Matching a wanted band gap among crystals that contain silicon

Among 11 crystals that contain silicon, we look for one whose band gap is 6.7 eV, give or take 0.2 eV, using PBE in CP2K 2026.2 to calculate one candidate after another. These calculations start from structures that had already been relaxed with r2SCAN. What is known in advance is the mean atomic mass of each candidate, given in the following table.

```
candidate	structure	mean atomic mass (u)
Si2CO6	C222	18
SnSiO4	Fmmm	35
MgSiSnO5	Amm2	31
Ti2NbMoSi4	Pmm2	50
Hf4SiGeSn2O16	P-4m2	55
Ti2TaMoSi4	Pmm2	61
Ti2V2Si3Ge	Pmmm	44
Si3Sn	P-4m2	51
Ti3NbSi4	Pmmm	44
TaVMo8Si3Ge3	C2	81
SiGeO4	Fmmm	27
```

Among crystals that contain silicon, a higher mean atomic mass has mostly gone with a smaller band gap in earlier results, and the search uses this to pick candidates.

Calculated first, TaVMo8Si3Ge3 yields a band gap of 0.0 eV. The value is below the target, so the next choice is MgSiSnO5, with a lower mean atomic mass of 31 u, and it gives 2.5 eV. The result lies below the target. We move to a crystal with a lower mean atomic mass, Si2CO6 (18 u), and get 6.7 eV. This is the crystal the search was looking for, found after three runs.